## Finding the number of layers that gives CdCl2 (R-3m) the wanted band gap

For CdCl2 (R-3m), we look for the number of layers at which the band gap comes to 3.95 eV, allowing 0.02 eV either way. We use PBE+D3(BJ) in VASP for each calculation. The available settings are 1, 2, 3 and 4 layers, and runs can only be done at these values.

The first run, at 4 layers, gives 3.59 eV. Here is what we know so far: the first run used the end of the range, and its value is too low. The remaining settings all lie on one side of it. Trying 2 layers next, we get 3.75 eV. The last step went the right way but not far enough, so we go further, to 1 layer. This gives 3.95 eV. This falls within the tolerance, so the search is finished.